Here I determine the biaxial strain in the (0001) plane at which ZnSiSbAs (R3m) reaches a volume per atom of 25.48 Å³, within 0.04 Å³, by calculation with PBE in GPAW 26.7.0. Runs are only possible at -1, -0.5, 0, +0.5 and +1 %.

My first calculation is at +1 %, and the result is 26.01 Å³. +0.5 % is the next setting I try, because the value is too high and stretching a crystal usually gives it more volume. It yields 25.83 Å³. A straight line through the last two runs reaches the target at about -0.47 %. The nearest available setting is -0.5 %, which gives 25.47 Å³. This satisfies the tolerance, so no further run is needed.